**Maximum zone-centre phonon frequency without LO shift across crystals of space group P4/mmm that contain oxygen and choice of a crystal with the wanted value**

Calculations with PBE (Quantum ESPRESSO 7.5) were run on one candidate after the other to find which of 10 crystals of space group P4/mmm that contain oxygen has a maximum zone-centre phonon frequency without LO shift of 266.83 cm⁻¹, with a tolerance of 20.00 cm⁻¹. Each candidate's bulk modulus has been obtained in earlier calculations. The values are summarised in the following table.

\begin{tabular}{lr}
\hline
candidate & bulk modulus (GPa) \\
\hline
Ba2NbAlO6 & 152.30 \\
Sr2ZrPbO6 & 130.26 \\
Ba2SrPbO & 36.69 \\
BaSrTeO & 38.47 \\
Mg3ZnO4 & 153.53 \\
BaSrSeO & 47.51 \\
Ba2ZrPbO6 & 127.52 \\
LiAgO & 76.98 \\
NbAlPb2O6 & 169.93 \\
BaSrSO & 53.31 \\
\hline
\end{tabular}

Earlier results for crystals of space group P4/mmm that contain oxygen show that those with a higher bulk modulus mostly have a higher maximum zone-centre phonon frequency without LO shift. This trend guided the choice of candidates.

For BaSrSeO, the first candidate, the result is 189.20 cm⁻¹.

Since the value falls short, a candidate with a higher bulk modulus comes next. That is LiAgO (76.98 GPa), which gives 537.22 cm⁻¹.

A straight line through the last two results puts the target at a bulk modulus of about 54.08 GPa. Of the remaining candidates, BaSrSO comes nearest (53.31 GPa) and gives 230.77 cm⁻¹.

Based on the results so far and the rule guiding the search, the sought crystal should have a bulk modulus between 53.31 GPa and 76.98 GPa. None of the untried candidates falls in this interval, so the search ended without a match after three runs. The closest result was that of BaSrSO, at 230.77 cm⁻¹.